Search over biaxial strain in the (001) plane for a target density of TiSi2 (Fddd)

The aim is to find the biaxial strain in the (001) plane at which TiSi2 (Fddd) has a density of 4.19 g/cm³ to within 0.01 g/cm³. Each run is a MACE-MPA-0 calculation in MACE. Calculations are available only at -1, 0, +1 and +2 %.

The first run, at +2 %, gives 3.99 g/cm³. The current value is too low. It is known that stretching a crystal usually lowers its density. Accordingly, +1 % comes next and yields 4.05 g/cm³. A straight line through the last two runs reaches the target at about -1.3 %. The nearest available setting is -1 %, which gives 4.18 g/cm³. This is within the tolerance, so the search ends after three runs.